## Finding the biaxial strain in the (010) plane that gives AlIn2As3 (Cc) the strain normal to the plane I want

Which biaxial strain in the (010) plane brings the strain normal to the plane of AlIn2As3 (Cc) to 1.560 %, within 0.100 %, can be answered with PBEsol calculations in GPAW, and that is what was done here. The calculations can only be done at -2, -1, +1 and +2 %, not at values in between.

A first calculation at -1 % comes out at 0.724 %. At this point the result is too low. We know that a crystal that is stretched in a plane usually gets thinner across it, so the search moves to -2 %, and that run gives 1.508 %. That meets the target within the tolerance, so we can stop here.